# Finding the biaxial strain in the (110) plane that gives K (bcc) a target volume per atom

At which biaxial strain in the (110) plane does the volume per atom of K (bcc) reach 67.52 Å³, within 0.10 Å³? This is answered here by calculations with PBE+D3(BJ) in VASP 6.6.1. For reference, the available settings are -2.4, -1.6, -0.8 and 0 %, and no others.

Starting at 0 %, the calculation gives 68.81 Å³. It is known that stretching a crystal usually gives it more volume. With the current value too high, the next setting to try is -1.6 %, which yields 67.47 Å³. This falls within the tolerance, so the search is complete.